# Tuning the minimum optical phonon frequency of InN (zinc blende) by means of the strain along [111] under uniaxial stress

At what strain along [111] under uniaxial stress does the minimum optical phonon frequency of InN (zinc blende) reach 426.9 cm⁻¹, to within 0.9 cm⁻¹? This is answered with a series of PBE calculations in VASP 6.6.1. The permitted settings are fixed at -2, -1, +1 and +2 %, and no other values can be requested.

The first run, at -2 %, gives 437.5 cm⁻¹. The first run used a setting at the end of the available range, and its result was too high. Only settings on one side therefore remain, and the next to try is -1 %, which gives 434.8 cm⁻¹. A straight line through the last two runs reaches the target at about +1.9 %. The nearest available setting is +2 %, which gives 419.8 cm⁻¹. Drawing a straight line through the two most recent points suggests about +0.6 %. The closest setting that can be used is +1 %, yielding 426.6 cm⁻¹. As this falls within the tolerance, the search is complete after four runs.

A complete list of the runs, in chronological order, is given below.

<table>
<tr><th>strain (%)</th><th>min. optical phonon at Γ (cm⁻¹)</th></tr>
<tr><td>-2</td><td>437.5</td></tr>
<tr><td>-1</td><td>434.8</td></tr>
<tr><td>2</td><td>419.8</td></tr>
<tr><td>1</td><td>426.6</td></tr>
</table>